The density of Ta4Ru2C3N3 (P-62m) is to be brought to 13.23 g/cm³, within 0.05 g/cm³, by choosing the biaxial strain in the (10-10) plane. Each run is a PET-OMAD-S calculation in UPET. The runs are restricted to -3, -1.5, 0, +1.5 and +3 %, and no other settings are available.

We start at -3 % and obtain 13.75 g/cm³. At present the value is too high. It is known that stretching a crystal usually lowers its density, so the search moves to 0 %. This gives 13.26 g/cm³. This is within the tolerance of the target, so the search ends here.